At which biaxial strain in the (001) plane does the volume per atom of InP (zinc blende) reach 25.671 Å³, within 0.040 Å³? This is determined by calculations with PBEsol in VASP 6.6.1. No settings other than -1.2, 0, +1.2 and +2.4 % were considered in the calculations.

First, a run at 0 % is performed, giving 25.398 Å³. The next run used +2.4 %, which gave 25.907 Å³. This setting was chosen on the side indicated by physics, since stretching a crystal usually gives it more volume and the preceding value was too low. A linear estimate through the last two results gives about +1.3 %. The closest available setting, +1.2 %, is used next and yields 25.664 Å³. The target 25.671 Å³ is thereby reached within the tolerance, and no further runs were made.

The following table lists every run described above, in the order of execution.

```
strain (%)  volume per atom (Å³)
0                         25.398
2.4                       25.907
1.2                       25.664
```